# Finding the pressure that gives LiScF4 (R-3m) the wanted density

At what pressure does the density of LiScF4 (R-3m) come to 3.32 g/cm³, within 0.01 g/cm³? This is settled by calculations with SIESTA using PBEsol. It should be kept in mind that the available settings are limited to 0, 2.5, 5 and 7.5 GPa.

Starting at 0 GPa, one obtains 3.21 g/cm³. The result so far was too low, and since pressure raises the density, the next run used 2.5 GPa, which gave 3.32 g/cm³. The result is therefore close enough to the target, and the search concluded after two runs.